At what pressure does HgCdTe2 (P3m1) attain a maximum zone-centre phonon frequency without LO shift of 153.3 cm⁻¹, to within 1.0 cm⁻¹? Calculations with PBEsol in GPAW are used to answer this. Calculations are available only at the following settings: 0, 1, 2 and 4 GPa.

Starting at 0 GPa, one obtains 140.8 cm⁻¹.

The first run used the extreme setting, and the value it gave is too low. Only settings on one side of the range remain, so 1 GPa is tried next. It gives 147.2 cm⁻¹.

The last two results, joined by a straight line, point to about 2.0 GPa. Calculation at the nearest available setting, 2 GPa, returns 152.9 cm⁻¹.

The result lies within the tolerance, so the search is concluded.